**Choice of biaxial strain in its plane for a target band gap of W3MoSe8 (single layer)**

For W3MoSe8 (single layer), the biaxial strain in its plane giving a band gap of 1.572 eV (within 0.020 eV) is determined by GFN1-xTB calculations in tblite. Runs can be made at 0, +1, +2 and +3 % and at no other settings.

A first run at 0 % gives 1.831 eV. With the value of the first run too high at the extreme setting, the search can proceed in one direction only. It continues with +1 %, giving 1.694 eV. The last two runs, joined by a straight line, point to about +1.9 %. The nearest setting, +2 %, gives 1.566 eV. With the target of 1.572 eV met within tolerance, no further run is needed. The search took three runs.

All runs so far, in chronological order:

\begin{tabular}{lr}
\hline
strain (\%) & band gap (eV) \\
\hline
0 & 1.831 \\
1 & 1.694 \\
2 & 1.566 \\
\hline
\end{tabular}